We look for the strain along [1-100] under uniaxial stress at which BN (P-6m2) has a minimum direct gap of 4.37 eV, within 0.01 eV. The runs use rev-vdW-DF2 in VASP. Admissible settings: 0, +1, +2 and +3 %. No intermediate values can be computed.

At 0 %, the first run yields 4.41 eV.
The first run used a setting at one end of the range, and its value was too high. Only settings on one side remain, so the next run uses +1 %. It gives 4.37 eV.
The result lies within the tolerance, and the search stops here, after two runs.